Tuning the lattice parameter a of AlAgSe2 (I-42d) by pressure

The aim here is to find the pressure at which AlAgSe2 (I-42d) has a lattice parameter a of 5.855 Å, to within 0.002 Å. The runs were done with PBEsol+D3(BJ) in GPAW 26.7.0. Bear in mind that we can only look at 0, 0.5, 1, 1.5 and 2 GPa, since those are the settings for which runs can be done here.

A first calculation at 1 GPa yields 5.834 Å. The value so far is too low. Since pressure usually shortens the lattice parameters, the next setting to try is 0 GPa, which gives 5.856 Å. That meets the target within the tolerance, which ends the search after two runs. Interpolation between the runs gives about 0.045 GPa as the setting for exactly 5.855 Å.